Our question: at what biaxial strain in the (0001) plane does the band gap of SiSn (wurtzite) reach 1.020 eV, within 0.030 eV? We answer it with B3PW91 calculations in PySCF. Before these calculations, each structure was relaxed with r2SCAN. The available settings are 0, +1, +2 and +3 %. No values in between can be computed here.

First try: 0 %. This gives 1.204 eV. The first run sat at the edge of the available settings. Its result was too high, so every remaining candidate lies on one side. We try +1 % and get 1.031 eV. This is close enough to the target of 1.020 eV. We stop here.